VASP 6.6.1 calculations with PBE guide the search. The target is a volume per atom of 10.181 Å³ for TaAlO4 (Pbcn), within 0.020 Å³. We vary the biaxial strain in the (100) plane. The runs exist for -3, -2, -1 and 0 %, and for no other settings.

At 0 % the calculation gives 10.291 Å³. Here stretching a crystal usually gives it more volume. Our result is too high, so -2 % is the sensible next step. It yields 10.065 Å³.

Fit a straight line to the last two points. It predicts the target at about -1.0 %. At -1 %, the nearest setting, we obtain 10.178 Å³. We are within the tolerance now, and the search stops after three runs.